The task: find, among 13 crystals that contain magnesium, a crystal whose effective electron mass equals 0.394 mₑ to within 0.020 mₑ. PBEsol calculations in CP2K handle one candidate at a time. The calculations start from structures already relaxed with PBE.

The table below lists the minimum direct gap for each candidate, taken from earlier calculations.

| candidate | structure | minimum direct gap (eV) |
|---|---|---|
| MgHf2ZnO6 | R3 | 4.25 |
| MgMn2Se3 | Cmcm | 0.72 |
| MgZn3Cd2O6 | R3 | 0.48 |
| MgZnSn2O6 | R3 | 1.80 |
| MgSiO3 | R3c | 4.77 |
| Mg2HfTiO6 | P4/mmm | 1.10 |
| MgZrO3 | I4/mcm | 1.88 |
| MgZnGe2O6 | R3 | 2.65 |
| BaMgC2O6 | R-3c | 4.51 |
| Mg2SiSnO6 | R3 | 3.39 |
| Mg2HfSiO6 | R3 | 4.81 |
| SrLi8MgB4O12 | P2/m | 4.50 |
| MgZn4S5 | I-4m2 | 1.97 |

Earlier results on crystals that contain magnesium guide the search. In that group, crystals whose minimum direct gap is larger mostly have a larger effective electron mass. The search begins with SrLi8MgB4O12 and obtains 0.582 mₑ. Since the value is too high, we choose Mg2SiSnO6, with a smaller minimum direct gap of 3.39 eV, and obtain 0.348 mₑ. Too low, so we turn to a larger minimum direct gap and pick MgHf2ZnO6 (4.25 eV). The result is 0.401 mₑ. With this the target 0.394 mₑ is reached, and this crystal is our answer. The search uses three runs.